The biaxial strain in the (001) plane at which MnFe2Ni7Pd2 (Pmm2) attains a given in-plane stress

For MnFe2Ni7Pd2 (Pmm2), the aim is an in-plane stress of −4.304 GPa, within 0.700 GPa, by adjusting the biaxial strain in the (001) plane. Each run is calculated with MACE-MPA-0 in MACE 0.3.16. No settings other than -3, -1.5, +1.5 and +3 % were accessible to the calculations.

Starting at +3 %, the result is 5.407 GPa. The result is too high, and because more stretching needs more tensile stress, the search moves to −1.5 %, where the value is −4.242 GPa. The search thus ends after two runs, the target of −4.304 GPa being met within the tolerance.